# Solution: choosing the strain along [001] under uniaxial stress that gives Sc2InN3 (I4/mmm) its wanted volume per atom

Question: which strain along [001] under uniaxial stress gives Sc2InN3 (I4/mmm) a volume per atom of 11.52 Å³, within 0.01 Å³? It is answered by runs with PET-OMAD-S in UPET. The setting must be one of -2.4, -1.2, 0, +1.2 and +2.4 %, as no other runs are possible.

At 0 %, the first run gives 11.64 Å³. Known from physics: stretching a crystal usually gives it more volume. With the current value too high, the search moves to -1.2 % and obtains 11.57 Å³. A straight line through the last two runs reaches the target at about -2.1 %. The nearest available setting is -2.4 %, which gives 11.51 Å³. The search therefore ends here, after three runs, with a result close enough to 11.52 Å³.

All runs described above are listed below in the order in which they were made.

| strain (%) | volume per atom (Å³) |
|---|---|
| 0 | 11.64 |
| -1.2 | 11.57 |
| -2.4 | 11.51 |